# Finding the biaxial strain in the (001) plane that gives K2PtBr4 (P4/mmm) a target in-plane stress

At which biaxial strain in the (001) plane does the in-plane stress of K2PtBr4 (P4/mmm) reach -0.71 GPa, within 0.06 GPa? You answer this with r2SCAN calculations in VASP 6.6.1. For this task, you pick your runs from -2, -1, +1 and +2 % and from nothing else.

You start at +1 % and obtain 0.29 GPa. So far the result is too high. We know that more stretching needs more tensile stress. This tells us which side to search, and the next run uses -2 %, which gives -0.71 GPa. With this result the search is complete.